We seek the strain along [010] under uniaxial stress at which LiYO2 (P2_1/c) has a band gap of 4.13 eV, within 0.01 eV. The answer comes from PBEsol calculations in Quantum ESPRESSO 7.5. Only the settings -3.6, -2.4, -1.2 and 0 % are available for runs.

At -2.4 %, the first run yields 4.16 eV.
This is too high. One run does not show which way to go. So a second run is made at 0 %. It gives 4.22 eV.
The last two runs define a straight line. It meets the target near -3.6 %. The nearest setting we can use is -3.6 %, which gives 4.13 eV.
The value falls within the tolerance. The search took three runs in all.